Which biaxial strain in the (001) plane gives Sc2Si2O7 (C2/m) the wanted density

At which biaxial strain in the (001) plane does the density of Sc2Si2O7 (C2/m) reach 3.454 g/cm³, within 0.005 g/cm³? We answer this with PBEsol calculations in VASP 6.6.1. We can run calculations only at -3, -2, -1 and 0 %.

The search begins at 0 %, with a result of 3.387 g/cm³. The value so far is too low. Since stretching a crystal usually lowers its density, the search moves to -2 %, which gives 3.456 g/cm³. The target of 3.454 g/cm³ is met within the tolerance, so no further run is needed. Interpolated between the runs, exactly 3.454 g/cm³ lies at roughly -1.94 %.